Adjusting biaxial strain in the (10-10) plane to reach a target band gap in Li2ICl (R-3m)

This search looks for the biaxial strain in the (10-10) plane that brings the band gap of Li2ICl (R-3m) to 4.197 eV within 0.010 eV. All runs use HSE06@PBE in GPAW. These results rest on structures relaxed earlier with LDA. At present, the calculations can be carried out at -3.6, -2.4, -1.2 and 0 % only.

The search begins at 0 %, which gives 4.269 eV. Starting from an end setting gave a result that is too high. The search therefore proceeds in the one direction left open, to -1.2 %, where the result is 4.228 eV. The linear estimate through the last two points is about -2.1 %. At -2.4 %, the nearest setting available, the result is 4.169 eV. At this point the search stops with no setting inside the tolerance. For the neighbours -2.4 % and -1.2 % the results enclose 4.197 eV, and the nearer one is -2.4 %, with 4.169 eV. Drawing a straight line between the two results gives about -1.8 % for the target.